Which pressure gives ZrHfIn2Si2 (P-3m1) the wanted density

To find the pressure at which the density of ZrHfIn2Si2 (P-3m1) is 8.467 g/cm³, within 0.030 g/cm³, I ran a series of calculations with PET-OMAD-S in UPET. Runs are possible only at 0, 2, 4, 6 and 8 GPa, so that is the set of settings to choose from.

The first setting was 0 GPa, with a result of 8.165 g/cm³.

Since the value was too low and pressure raises the density, the sensible next step was 2 GPa. It gave 8.320 g/cm³.

Drawing a straight line through the last two results puts the target at roughly 3.9 GPa. The closest setting I could use was 4 GPa, and there the result was 8.463 g/cm³.

Since this lies within the tolerance, the search was complete after three runs.